For V2GaN (P6_3/mmc), the question is which strain along [0001] under uniaxial stress brings the transverse strain to -0.68 % within 0.09 %. Calculations with CHGNet 0.3.0 in the chgnet package were used to find out. It should be said that runs could only be carried out at -2, -1, +1 and +2 %, and no intermediate settings were considered.

Starting at +2 % gives a value of -0.92 %. It is known that a crystal that is stretched in one direction usually shrinks across it. As the result up to this point was too low, this pointed towards -1 %, which gave 0.48 %. Since the target falls between the values at -1 % and +2 %, I tried +1 %, which lies between them, and it gives -0.47 %. No setting gave a result within the tolerance. The target of -0.68 % lies between the results for +1 % and +2 %, which are neighbouring settings, but neither is close enough. The nearer of the two is +1 %, with -0.47 %, and a straight line between the two results reaches the target at about +1.5 %.